Which of 13 crystals that contain boron has a bulk modulus of 129.9 GPa, within 7.0 GPa? To answer this, the bulk modulus of one candidate after another is calculated with PBEsol in CP2K 2026.2.

Earlier calculations provide the formation energy for every candidate. These values are collected in the following table.

```
candidate  structure  formation energy (eV/atom)
W2SiB          P-6m2                      -0.077
MoB2          P6/mmm                      -0.341
HfB2          P6/mmm                      -1.181
InB3N4         P-43m                      -0.347
B4PN3          P-43m                      -0.687
YB2           P6/mmm                      -0.635
PbB2C2        I4/mcm                       0.395
GaB2PN2        I-4m2                      -0.391
VB2           P6/mmm                      -0.806
TaSi2B          P3m1                       0.064
CaPbB4C4        I422                       0.046
GaBAsP           R3m                      -0.112
LaB6           Pm-3m                      -0.539
```

Previous work on crystals that contain boron indicates that a higher formation energy usually accompanies a lower bulk modulus. This relation helps decide which candidate to try next. Starting with YB2, we obtain 170.9 GPa. As the result exceeds the target, we turn to a crystal with a higher formation energy, namely GaB2PN2 (-0.391 eV/atom), which yields 210.0 GPa. Against the rule of thumb, GaB2PN2 gave a value further from the target. The formation energy alone does not decide the outcome, and the search goes on. Since the last result is too high, TaSi2B is chosen next for its higher formation energy of 0.064 eV/atom. The calculation gives 169.1 GPa. Since the last result is too high, PbB2C2 is chosen next for its higher formation energy of 0.395 eV/atom. The calculation gives 123.2 GPa. This crystal meets the requirement, and the search is complete after four runs.